This section determines which biaxial strain in the (001) plane brings the density of RuO2 (rutile) to 7.044 g/cm³ within 0.010 g/cm³, using GFN1-xTB in tblite. Calculations are available only at -2.25, -1.5, -0.75 and 0 %.

The first run, at 0 %, gives 6.979 g/cm³. It is known that stretching a crystal usually lowers its density. Given a result that is too low, the search continued with -1.5 %, which gave 7.117 g/cm³.

From a linear estimate through the last two points, the target lies at about -0.71 %. The next run therefore uses -0.75 % and gives 7.046 g/cm³. This meets the target 7.044 g/cm³ within the tolerance, and no further run is needed.